Finding a target longitudinal speed of sound among crystals of space group R3m that contain phosphorus

We search 10 crystals of space group R3m that contain phosphorus for one whose longitudinal speed of sound equals 3.46 km/s within 0.07 km/s. Each candidate in turn gets a calculation with PET-OMat-S in UPET 0.3.1. Earlier calculations give the volume per atom of each candidate, as the following table lists.

| candidate | volume per atom (Å³) |
|---|---|
| In5Sb4P | 34.469 |
| Al5As4P | 22.989 |
| In5As4P | 29.011 |
| Ga5As4P | 23.211 |
| Al7Sb2As2P3 | 24.063 |
| In7As3P4 | 27.793 |
| Al5SbAs3P | 24.211 |
| InBP2 | 18.285 |
| In2AsP | 28.022 |
| Al3GaSb3P | 27.615 |

Among crystals of space group R3m that contain phosphorus, a larger volume per atom mostly goes with a lower longitudinal speed of sound, as earlier results show. The search uses this to choose its candidates.

We begin with Al5As4P and obtain 6.09 km/s.

A larger volume per atom should bring the value down, so we try In5Sb4P (34.469 Å³) and find 3.49 km/s.

So the search ends here, with the crystal it looks for.